At which pressure does the lattice parameter a of SnSe2 (CdI2 type) reach 3.7623 Å, within 0.0020 Å? We answer this with calculations using LDA in GPAW 26.7.0. The runs are limited to 0, 1, 2 and 4 GPa.

The first run is at 0 GPa. It gives 3.7954 Å. So far the result is too high. Since pressure usually shortens the lattice parameters, we move to 2 GPa. The result is 3.7732 Å. The last change helped, but not enough. We go on to 4 GPa, which gives 3.7626 Å. This result matches 3.7623 Å within the tolerance. So the search is complete.